Which of the films with (001) faces that contain sulfur has the wanted electron affinity

Question: which of 12 films with (001) faces that contain sulfur has an electron affinity of 5.116 eV, within 0.100 eV? The electron affinity is calculated with PBE in VASP 6.6.1, one candidate at a time. The band gap of each candidate is known from earlier calculations and listed below.

| candidate | crystal structure | film | band gap (eV) |
|---|---|---|---|
| Si5S2O8(001) | – | 9 Å, S at the surface | 2.9 |
| Li2SO4(001) | P2_1/c | 8.0 Å | 5.7 |
| V4GaS8(001) | F-43m | 4.9 Å | 0.1 |
| Zr3Ti3S4O8(001) | – | 8 Å, S at the surface | 1.5 |
| KSClO3(001) | – | 7 Å, S at the surface | 2.1 |
| Pb3Se2S(001) | Immm | 13.0 Å | 1.0 |
| SrLiSbS3(001) | P2_1/c | 12.1 Å | 1.8 |
| AlGaS3(001) | C2/m | 20.6 Å | 1.4 |
| SrS(001) | rock salt | 12.1 Å | 2.5 |
| CoSbS(001) | P2_13 | 11.7 Å | 0.2 |
| MgZnS2(001) | – | 10 Å, Zn at the surface | 0.4 |
| Hf5S2O8(001) | – | 13 Å, S at the surface | 2.7 |

Since earlier results for films with (001) faces that contain sulfur mostly pair a larger band gap with a smaller electron affinity, the search is guided by the band gap.

The first candidate is SrS(001). Its electron affinity comes out as 2.016 eV. The result is below the target. A smaller band gap is needed, so V4GaS8(001) (0.1 eV) comes next and gives 5.094 eV. This matches the target of 5.116 eV, so this crystal is the one sought. The search ends after two runs.